**Finding the strain along [001] under uniaxial stress at which ZrTiPb2O6 (I4mm) reaches a target birefringence**

The birefringence of ZrTiPb2O6 (I4mm) is to be brought to -0.0679, within 0.0007, by choosing the strain along [001] under uniaxial stress. The calculations use VASP 6.6.1 with PBEsol. Calculations can be done at 0, +0.8, +1.6 and +2.4 % and at no other setting.

Starting at 0 %, the result is -0.0611. A value that is too high at the outermost setting leaves a single direction open. The search therefore continues with +1.6 % and obtains -0.0723. The last two runs, joined by a straight line, point to about +0.97 %. At +0.8 %, the nearest setting available, the result is -0.0677. This meets the target. The setting +0.8 % gives -0.0677, reached in three runs.

The runs discussed so far appear in the table below, in chronological order.

```
strain (%)  birefringence, extraordinary less ordinary index
0                                                    -0.0611
1.6                                                  -0.0723
0.8                                                  -0.0677
```